**ZrTi2N3 (C2/m): volume per atom as a function of biaxial strain in the (010) plane**

Which biaxial strain in the (010) plane gives ZrTi2N3 (C2/m) a volume per atom of 10.32 Å³? The tolerance is 0.02 Å³. Runs with CHGNet 0.3.0 in the chgnet package settle this. Runs are available only at the following settings: -2.4, -1.2, 0, +1.2 and +2.4 %.

The search starts at 0 %. The value there is 10.52 Å³.

The value so far is too high. It is known that stretching a crystal usually gives it more volume. The next setting is chosen on the side this points to. That setting is -2.4 %. It gives 10.33 Å³. This is close enough to the target. No further runs are needed.